For InNi2Bi (P4mm), runs with r2SCAN in the unnamed plane-wave code were used to locate the pressure that gives a density of 11.39 g/cm³ ± 0.07 g/cm³. Calculations are available only at the following settings: 0, 4, 8, 12 and 16 GPa.

At 0 GPa, the initial calculation yields 10.33 g/cm³. As pressure raises the density, and the value obtained so far was too low, the search continued with 8 GPa. The result was 11.07 g/cm³. A straight line through the last two runs reaches the target at about 11.5 GPa. The nearest available setting is 12 GPa, which gives 11.38 g/cm³. With this result the target of 11.39 g/cm³ is met within the tolerance, and the search ends.